Which biaxial strain in the (001) plane gives B2SbAs (P-4m2) a basal-plane lattice thermal conductivity at 300 K of 353.6 W/(m K)? We accept results within 2.0 W/(m K). The calculations use Quantum ESPRESSO with PBEsol. The available settings are -2.25, -1.5, -0.75 and 0 %. Runs at any other setting are not possible.

The first setting is −1.5 %. It gives 357.9 W/(m K).

Too high. With only one point, the direction is unclear. A run at −0.75 % gives 349.1 W/(m K).

There is no setting between −1.5 % and −0.75 %. The target, 353.6 W/(m K), falls between their results, but neither is close enough. The best we can do is −1.5 %, which gives 357.9 W/(m K). If the value changed linearly between the two, it would reach the target at about −1.13 %.